At what shear strain between [1-100] and [11-20] does the band gap of Si (P6_3/mmc) reach 0.81 eV, within 0.01 eV? Calculations with G0W0@PBE in VASP answer this. Before these calculations, each structure was relaxed with PBEsol. The choice of setting is limited to 0, +0.75, +1.5 and +2.25 %.

Start at 0 %. This gives 0.90 eV. The value from the first run is too high. That run used an extreme setting, so every remaining setting lies on one side. We try +1.5 % next and get 0.73 eV.

A linear estimate from the last two points gives about +0.79 %. We run the closest available setting, +0.75 %, and get 0.81 eV. This meets the target, 0.81 eV, within the tolerance. The search took three runs.